I wanted to find the biaxial strain in the (10-10) plane at which BN (wurtzite) has a minimum direct gap of 8.10 eV (tolerance 0.01 eV), so I ran VASP 6.6.1 with PBEsol at several settings. Runs are possible only at 0, +0.5, +1 and +1.5 %.

The first calculation was at +0.5 %. It came out at 8.16 eV.

Since the value was too high and one run says nothing about the direction, I checked +1 % too and found 8.10 eV.

Close enough to the target, so I stopped here.